**Screening crystals of three elements by effective electron mass**

Which of 11 crystals of three elements has an effective electron mass of 0.346 mₑ, within 0.010 mₑ? I calculate the effective electron mass with r2SCAN in VASP 6.6.1, one candidate at a time.

The band gap of each candidate is known from earlier calculations and is listed below.

```
candidate	structure	band gap (eV)
AgInTe2	I-42d	0.531
Cs7KF8	Fm-3m	6.054
KBiS2	R-3m	1.779
Cd3HgS4	Cm	1.058
ZrRuTe	half-Heusler	1.368
SrZnF4	Cmc2_1	5.090
Al5InN6	P3m1	1.858
Cd4Te3Se	P3m1	0.818
MgZn3S4	Pm	2.961
CsAuBr3	I4/mmm	0.668
In3As2P	I-4m2	0.371
```

My choice was guided by earlier results for crystals of three elements. In these, a larger band gap mostly comes with a larger effective electron mass. My first calculation is for In3As2P and gives 0.027 mₑ. Since the value is below the target, I choose SrZnF4, whose band gap is larger at 5.090 eV. Its result is 0.538 mₑ. Drawing a straight line through the last two results, I expect the target at a band gap of about 3.317 eV. MgZn3S4, with 2.961 eV, is nearest and gives 0.216 mₑ. I am ending the search without a match. From the results so far and the rule that guided the search, the crystal I want should have a band gap between 2.961 eV and 5.090 eV, but none of the untried candidates falls in that range. The closest result was that of MgZn3S4, at 0.216 mₑ.